# Share of Sn replaced by Pb as a means to set the density of SnTe (rock salt)

The aim here is to find the share of Sn replaced by Pb that gives SnTe (rock salt) a density of 7.00 g/cm³, within 0.08 g/cm³. All runs use SevenNet-l3i5, in SevenNet 0.13.0. Values can be obtained at 0, 25, 50, 75 and 100 %, but not in between.

Starting at 0 %, the value is 6.20 g/cm³. The opening run used the extreme setting at one end. Its result was too low. So the search moves inward to 50 %. This gives 7.05 g/cm³. The result is close enough to the target. The search took two runs. Interpolating between the runs gives about 47.1 % for exactly 7.00 g/cm³.